Finding a crystal with a chosen estimated Vickers hardness among crystals that contain arsenic

We look for a crystal among 13 crystals that contain arsenic whose estimated Vickers hardness is 4.18 GPa, to within 0.10 GPa. Each candidate is calculated in turn with PET-OMat-S, using UPET. For each candidate, the formation energy is already known from previous calculations. The values are:

| candidate | formation energy (eV/atom) |
|---|---|
| Ga7Sb2As2P3 (R3m) | -0.262 |
| AlIn3SbAsP2 (Pmm2) | -0.230 |
| GaIn2AsP2 (Cc) | -0.273 |
| AlGa4Sb2As3 (R3m) | -0.232 |
| GaIn4Sb3As2 (R3m) | -0.122 |
| Ga5InSb5As (Cm) | -0.148 |
| AlGa2AsP2 (P3m1) | -0.437 |
| Al4SbAs3 (Pmm2) | -0.379 |
| In5Sb2As2P (R3m) | -0.151 |
| In3As2P (Imm2) | -0.230 |
| Al3In3Sb2AsP3 (Pmm2) | -0.271 |
| In5As3P2 (Imm2) | -0.229 |
| Al5As2N3 (I-4m2) | -0.730 |

The choice of candidates is guided by earlier results for crystals that contain arsenic, in which a higher formation energy mostly came with a lower estimated Vickers hardness.

For GaIn4Sb3As2, the first crystal calculated, the result is 3.00 GPa.

To bring the value up, we go to a lower formation energy. The candidate GaIn2AsP2, at -0.273 eV/atom, gives 5.08 GPa.

A straight line through the last two results places the target at a formation energy of about -0.208 eV/atom. The closest remaining candidate is In5As3P2 (-0.229 eV/atom), which gives 4.28 GPa.

Since this is within the tolerance of the target, no further crystals need to be examined.